For WSnS4 (P-6m2), we need the biaxial strain in the (0001) plane at which its strain normal to the plane comes to -0.9 % within 0.1 %. We find it with PBE+D3(BJ) runs in VASP 6.6.1. The available settings are -2.4, -1.2, +1.2 and +2.4 %, and runs are limited to these.

We start at -1.2 % and obtain 0.4 %.

It is known that a crystal that is stretched in a plane usually gets thinner across it. As the current value is too high, the search moves to +2.4 % and obtains -0.9 %. That is close enough to the target of -0.9 %, and the search stops here.